We look for a crystal among 9 crystals of space group P4/mbm whose effective hole mass is 1.25 mₑ, to within 0.05 mₑ. Each candidate is calculated separately with PBE, using VASP. Previous calculations provide the minimum direct gap of all candidates, and we summarise them in the table that follows.

```
candidate  minimum direct gap (eV)
CsPbI3                         1.6
CsGeI3                         0.6
Li2HCl                         3.1
RbTlF4                         2.8
LiTaO3                         2.7
SrHfO3                         3.9
Na2HCl                         3.3
CsSnI3                         0.6
SrSnO3                         1.9
```

For crystals of space group P4/mbm, earlier results indicate that the effective hole mass is mostly larger when the minimum direct gap is larger. The next candidate is chosen with this in mind.

We start with Li2HCl and obtain an effective hole mass of 0.73 mₑ. Too low. The next candidate should have a larger minimum direct gap, so we take SrHfO3, whose minimum direct gap is 3.9 eV. Result: 1.26 mₑ. This is within tolerance: SrHfO3, with 1.26 mₑ (target 1.25 mₑ, two runs in total).